The aim is to locate the strain along [0001] under uniaxial stress for which the band gap of SiC (P6_3mc) comes to 3.09 eV within 0.01 eV, using HSE06@PBE in GPAW. Before these calculations, all structures had been relaxed with PBEsol. The choice is restricted to -0.5, 0, +0.5 and +1 %, since those are the only settings at which runs can be made.

The first run, at -0.5 %, gives 3.20 eV. The first run used the setting at the very end of the range, and its result was too high, so the search continued with the settings on the only side left, beginning with 0 %. It gave 3.17 eV. From a straight line through the last two runs, the target should be met at around +1.33 %. The closest setting is +1 %, and it gives 3.09 eV. This is close enough to the target of 3.09 eV, and the search ends after three runs.